# Matching a target effective hole mass of Ga3In3Se4S2 (Cm) through adjustment of the share of Ga replaced by Al

At which share of Ga replaced by Al does the effective hole mass of Ga3In3Se4S2 (Cm) come to 0.22 mₑ, within a tolerance of 0.01 mₑ? Calculations with PBE+D3(BJ), carried out in SIESTA 5.4.2, are used to answer this. Runs were possible at 0, 33.3, 66.7 and 100 % only, and the discussion below is confined to these settings.

As a starting point, the calculation at 0 % gives 0.17 mₑ. The value obtained at the extreme setting used first is too low. This leaves only the settings on one side to be examined, beginning with 33.3 %, for which the calculation gives 0.23 mₑ. This is sufficiently close to the target value of 0.22 mₑ, and the search ends here.